Using PBEsol in VASP 6.6.1, I searched for the share of B replaced by Ga at which the calculated refractive index of AlB3N4 (Amm2) equals 2.275 to within 0.008. Calculations can be carried out only at the following settings: 0, 33.3, 66.7 and 100 %.

I started the search at 0 %, which gave 2.180.

My first run, at an end of the range of settings, fell short of the target. With every remaining setting on one side of it, I continued with 33.3 % and obtained 2.271.

This lies within the tolerance around the target of 2.275, so I ended the search after two runs.